The question here is which of 13 crystals of three elements has a longitudinal speed of sound of 7.756 km/s, within 0.100 km/s. The longitudinal speed of sound is calculated for one candidate at a time with PET-OMAD-S in UPET. Earlier calculations already provide the mean nearest-neighbour distance for every candidate, and these values are collected in the following table.

```json
[
  {"candidate": "SiGe6Sn5 (P31m)", "mean nearest-neighbour distance (Å)": 2.54},
  {"candidate": "MoSiC2 (R3m)", "mean nearest-neighbour distance (Å)": 1.92},
  {"candidate": "Zn2TeSe (R3m)", "mean nearest-neighbour distance (Å)": 2.49},
  {"candidate": "In2HgTe4 (I-4)", "mean nearest-neighbour distance (Å)": 2.81},
  {"candidate": "ZrHf3Si8 (Cm)", "mean nearest-neighbour distance (Å)": 2.56},
  {"candidate": "K4Cl3F (Pm-3m)", "mean nearest-neighbour distance (Å)": 3.04},
  {"candidate": "ZnCd4S5 (Cm)", "mean nearest-neighbour distance (Å)": 2.44},
  {"candidate": "Pt6BiSb (I4mm)", "mean nearest-neighbour distance (Å)": 2.78},
  {"candidate": "BaAl2C2 (P-3m1)", "mean nearest-neighbour distance (Å)": 2.28},
  {"candidate": "GaIn2P3 (P3m1)", "mean nearest-neighbour distance (Å)": 2.45},
  {"candidate": "YIn2N3 (Immm)", "mean nearest-neighbour distance (Å)": 2.33},
  {"candidate": "In2SbAs (R3m)", "mean nearest-neighbour distance (Å)": 2.69},
  {"candidate": "Cd3TeSe2 (P-3m1)", "mean nearest-neighbour distance (Å)": 2.85}
]
```

For crystals of three elements, a larger mean nearest-neighbour distance has mostly been found together with a lower longitudinal speed of sound in earlier results. The search uses this to decide which candidate to calculate next.

The first candidate is Pt6BiSb, whose longitudinal speed of sound comes out as 3.501 km/s.

Since the result lies below the target, a crystal with a smaller mean nearest-neighbour distance is taken next: MoSiC2, at 1.92 Å, which gives 7.785 km/s.

This crystal satisfies the target within the tolerance, which ends the search after two runs.